Goal: the share of Sn replaced by Ti where SnO2 (Pa-3)'s density comes to 5.936 g/cm³, within 0.100 g/cm³. Calculations are done with MACE-MPA-0 in MACE. The available settings are 0, 25, 50, 75 and 100 %, and no others.

At 75 %, the first run gives 5.270 g/cm³.

The result is too low. To find which way to go, the next run is at 50 %. It gives 5.989 g/cm³.

That is close enough. The search took two runs.